Mean nearest-neighbour distance of SiGe2SnO8 (P3) as a function of pressure: locating a target value

This section determines, by MACE-MPA-0 calculations in MACE, the pressure that brings the mean nearest-neighbour distance of SiGe2SnO8 (P3) to 1.682 Å with a tolerance of 0.002 Å. Calculations can be run only at the following settings: 0, 5, 10 and 15 GPa.

The first run, at 0 GPa, gives 1.714 Å. The value so far is too high. Since pressure usually brings the atoms closer together, the next setting lies on the side this indicates, and 10 GPa gives 1.689 Å. A straight line through the last two runs reaches the target at about 12.8 GPa. The nearest available setting is 15 GPa, which gives 1.678 Å. The search ends without a match. Settings 10 GPa and 15 GPa are neighbours, and their results bracket the target of 1.682 Å, yet both fall outside the tolerance. Of the two, 15 GPa comes closest, with 1.678 Å, and linear interpolation puts the target at roughly 13.2 GPa.

For reference, the runs are summarised below in the sequence in which they were made.

| pressure (GPa) | mean nearest-neighbour distance (Å) |
|---|---|
| 0 | 1.714 |
| 10 | 1.689 |
| 15 | 1.678 |